This page records a search for the pressure that brings the density of CrCd2O4 (I4/mmm) to 7.3 g/cm³ (tolerance 0.1 g/cm³), using PET-OMat-S in UPET. The only settings available for runs are 0, 5, 10 and 15 GPa.

At 0 GPa the result is 6.7 g/cm³.
The result so far is too low. Since pressure raises the density, I moved to 10 GPa, which gives 7.1 g/cm³.
The linear estimate from the last two points is about 15.0 GPa. I ran the closest available setting, 15 GPa, and got 7.3 g/cm³.
That is within the tolerance, so the search ends here.